## The band gap we want: a search through crystals of space group P2_1/m that contain oxygen

The question is which of 9 crystals of space group P2_1/m that contain oxygen has a band gap of 2.55 eV, within 0.20 eV. I calculate the band gap with PBEsol in VASP 6.6.1, one candidate at a time.

We already have the mean nearest-neighbour distance for every candidate from earlier calculations. They are:

```
candidate  mean nearest-neighbour distance (Å)
BaTeO3                                   2.053
KBrO3                                    1.895
GeSnO2                                   2.035
Na2NiO2                                  2.046
LaHO2                                    1.681
MgCuO2                                   1.986
BaSO3                                    1.785
BaSeO3                                   1.924
Y2O3                                     2.241
```

I let earlier results for crystals of space group P2_1/m that contain oxygen guide the choice. In those, the band gap is mostly smaller where the mean nearest-neighbour distance is larger.

I start with KBrO3, which gives 4.23 eV. Too high, so I move to a larger mean nearest-neighbour distance. BaTeO3 has 2.053 Å and comes out at 2.48 eV. This meets the target 2.55 eV within the tolerance, and the search ends with this crystal.